Question: at what strain along [100] under uniaxial stress does the volume per atom of Ga4SbAsP2 (Amm2) reach 24.09 Å³, within 0.04 Å³? I answered this with PBE calculations in the unnamed plane-wave code. There are no runs outside -3, -1.5, 0, +1.5 and +3 %, so intermediate settings cannot be checked.

A first run at 0 % yields 23.73 Å³. Current result: too low. Stretching a crystal usually gives it more volume, so the correction points one way, and +1.5 % is the next run. It gives 23.93 Å³. A straight line through the last two runs hits the target at about +2.7 %. The nearest available setting is +3 %, which gives 24.09 Å³. The target was 24.09 Å³, and this result is within the tolerance, which ends the search.